## Selection of a crystal by formation energy from crystals of space group R3m

The aim was to find which of 11 crystals of space group R3m had a formation energy of −2.673 eV/atom, within 0.100 eV/atom. The formation energy was calculated with BEEF-vdW in VASP 6.6.1, one candidate at a time. Before the search, the volume per atom of each candidate was known from earlier calculations. The values were these.

| candidate | volume per atom (Å³) |
|---|---|
| AlIn4P5 | 25.456 |
| Ti2FeCoSb2 | 17.434 |
| AlIn4As5 | 28.836 |
| MgO | 12.279 |
| InBAsP | 19.261 |
| Ti2CoRuSb2 | 18.385 |
| BSbAsP | 19.341 |
| Ti2MnCoSb2 | 18.007 |
| AlIn4Sb5 | 35.935 |
| BaSrZr2O6 | 14.966 |
| AlIn4N5 | 15.141 |

The choice of candidates followed earlier results for crystals of space group R3m, in which a larger volume per atom mostly came with a higher formation energy. The first candidate, Ti2CoRuSb2, gave a formation energy of −0.479 eV/atom. A result that high called for a smaller volume per atom. The next candidate, MgO, with a volume per atom of 12.279 Å³, gave −2.743 eV/atom. This crystal was the one sought, and no further candidates were examined.